Goal: find the strain along [0001] under uniaxial stress at which Ga2CS (R3m) has a minimum direct gap of 2.025 eV, give or take 0.005 eV. Method: HSE06@PBE in GPAW. Structures: relaxed earlier with PBE, then used as they were. The runs are limited to the following settings: -2, -1, 0, +1 and +2 %.

Run 1 at 0 % comes out at 2.045 eV. That's too high, and one run doesn't show which way to go, so the next is at +1 %. It gives 2.026 eV. Good enough. The search ends here, after two runs in total.